**Which of the crystals of space group P2/m has the required volume per atom**

Given 10 crystals of space group P2/m, we look for one whose volume per atom equals 13.4 Å³ within 0.2 Å³, calculating candidates one by one with PET-OMat-S in UPET 0.3.1.

Known values of the mean atomic mass for the candidates are as follows.

```json
[
  {"candidate": "Zr6HfRuN8", "mean atomic mass (u)": 58.69},
  {"candidate": "Fe3CoPt8", "mean atomic mass (u)": 148.93},
  {"candidate": "NiIr2RuSi8", "mean atomic mass (u)": 64.07},
  {"candidate": "Hf3WO8", "mean atomic mass (u)": 70.61},
  {"candidate": "NiAu3Sn4", "mean atomic mass (u)": 140.56},
  {"candidate": "YScIn2N4", "mean atomic mass (u)": 52.44},
  {"candidate": "HfTiNbWN4", "mean atomic mass (u)": 69.89},
  {"candidate": "WMo5", "mean atomic mass (u)": 110.60},
  {"candidate": "ZrHf2C2N", "mean atomic mass (u)": 81.04},
  {"candidate": "LiNi2AgO4", "mean atomic mass (u)": 37.02}
]
```

Among crystals of space group P2/m, a higher mean atomic mass mostly goes with a larger volume per atom, according to earlier results. The search uses this rule.

A first calculation, for Zr6HfRuN8, yields a volume per atom of 11.8 Å³. The result falls short of the target. We therefore choose ZrHf2C2N, whose mean atomic mass is higher (81.04 u), and obtain 12.4 Å³. Drawing a straight line through the last two points gives a target mean atomic mass of about 118.29 u. The candidate closest to this is WMo5, with 110.60 u. It yields 15.9 Å³. Result: no crystal found. The target was 13.4 Å³, and by the guiding rule the mean atomic mass of a suitable crystal should lie between 81.04 u and 110.60 u. None of the candidates not yet tried has mean atomic mass in this interval. The nearest value obtained was 12.4 Å³, for ZrHf2C2N.